# Which of the crystals of space group Pbam has the wanted band gap

To find which of 14 crystals of space group Pbam comes within 0.100 eV of a band gap of 5.576 eV, I ran r2SCAN in VASP 6.6.1 for one candidate at a time. Earlier calculations already give the volume per atom of every candidate. They are listed below.

```
candidate  volume per atom (Å³)
Cd2SnO4                   12.78
Nb2Pd3Se8                 23.38
Nb2O5                     17.14
Ti3Rh5                    14.40
Mg2SiO4                    8.76
Nb2Se5                    30.23
Ca2GeO4                   11.88
Ba2PbO4                   17.91
Zn2SnO4                   11.61
RbTe                      40.34
Ca2SnO4                   13.12
Nb2Pd3Te8                 28.14
Ca5Ga2As6                 23.97
Nb2Pd3S8                  20.79
```

The choice of candidates rests on earlier results for crystals of space group Pbam: those with a larger volume per atom mostly have a smaller band gap.

The first candidate is Nb2Se5, with a band gap of 0.282 eV. Below the target. Mg2SiO4 has a smaller volume per atom, 8.76 Å³, and gives 5.525 eV. This is the crystal I was looking for, so the search ends here.